To find a crystal with a volume per atom of 14.114 Å³, within 0.300 Å³, among 15 crystals that contain oxygen, we calculate the volume per atom of the candidates one by one, with CHGNet 0.3.0 in the chgnet package.

The table below lists the known mean atomic mass of each candidate.

```
candidate     structure  mean atomic mass (u)
Ba2LaCu3O7         Pmmm                 55.09
LaRu2SbO6           R32                 55.88
MgCd3Sn4O8         P3m1                 60.27
KLaZr2O6           Pmma                 45.64
YScSi2O7             C2                 27.46
ScGaO3              R32                 32.54
PbSb2O6           P-31m                 60.75
NaLaZr2O6          Pmma                 44.03
GdO         zinc blende                 86.62
MgZnO2            P-6m2                 30.42
SnSiO4           Pmn2_1                 35.13
ZrSiO4         I4_1/amd                 30.55
ZnGeO3              R-3                 37.20
La2ScAlO6        P4/mmm                 44.58
Ti3NiO6              R3                 29.83
```

Among crystals that contain oxygen, a higher mean atomic mass has mostly gone with a larger volume per atom in earlier results. We use this to decide which candidate to try.

1. We start with MgCd3Sn4O8, which gives 17.053 Å³.
2. The result exceeds the target. Next comes NaLaZr2O6, with a lower mean atomic mass of 44.03 u, and it gives 13.890 Å³.

With this crystal the target of 14.114 Å³ is met, and the search ends after two runs.